Among 14 crystals of three elements, one with a minimum direct gap of 1.048 eV within 0.100 eV is searched for. Each candidate is calculated in turn with PW91 using VASP. The table below lists the formation energy of every candidate, as obtained in earlier calculations.

```
candidate                  formation energy (eV/atom)
KNaO (half-Heusler)                             -1.11
ZrSiO4 (Cmmm)                                   -2.92
Na3LiI4 (P-43m)                                 -1.35
LaAlO3 (P3m1)                                   -2.87
LaScO3 (P3m1)                                   -3.44
MgCdSe2 (R-3m)                                  -0.87
TiNiSn (half-Heusler)                           -0.54
ScInN2 (P4/mmm)                                 -0.77
HfPtGe (half-Heusler)                           -0.98
MgSc2O4 (spinel)                                -3.39
MgGa2O4 (spinel)                                -2.21
ZrGeO4 (P-4m2)                                  -2.37
ScAlO3 (cubic perovskite)                       -2.96
Al3In2Sb5 (R3m)                                 -0.16
```

Among crystals of three elements, a higher formation energy has mostly been found together with a smaller minimum direct gap in earlier calculations, and the search is guided accordingly.

The search starts with KNaO, for which 1.984 eV is obtained.

The result is too high. Al3In2Sb5, whose formation energy is higher at -0.16 eV/atom, follows and gives 0.340 eV.

The linear estimate based on the last two results is a formation energy of -0.57 eV/atom. TiNiSn, with -0.54 eV/atom, is the closest candidate left, and 1.134 eV is obtained.

The search among the crystals ends here, since this one fulfils the condition.